Our target is a mean nearest-neighbour distance of 3.1820 Å for CsPbBr3 (cubic perovskite), within 0.0070 Å, and the setting to vary is the share of Br replaced by Cl. Each run is a PBEsol calculation in GPAW 26.7.0. Only certain settings are open to the calculations here, namely 0, 33.3, 66.7 and 100 %.

The opening run is made at 33.3 % and returns 3.1104 Å. The result lies below the target. To learn which way to move, we need a second point, so the next run is at 0 %. It comes out at 3.1829 Å. This falls within the tolerance of the target, and the search ends after two runs. An interpolation between the runs places the exact value of 3.1820 Å at about 0.4 %.